At which biaxial strain in the (0001) plane does the density of ZnS (P6_3mc) reach 4.051 g/cm³, within 0.007 g/cm³? This is answered by calculations with Stillinger-Weber in LAMMPS 22 Jul 2025. The admissible settings are 0, +1.2, +2.4 and +3.6 %, and no values between them are computed.

Starting at 0 %, the calculation gives 4.097 g/cm³. Result so far: too high. Physical basis for the next step: stretching a crystal usually lowers its density. Next setting: +2.4 %, giving 4.010 g/cm³. A straight line through the last two points puts the target near +1.3 %. We run at +1.2 %, the nearest available setting, and obtain 4.054 g/cm³. The target is reached within the tolerance after three runs, and the search ends here.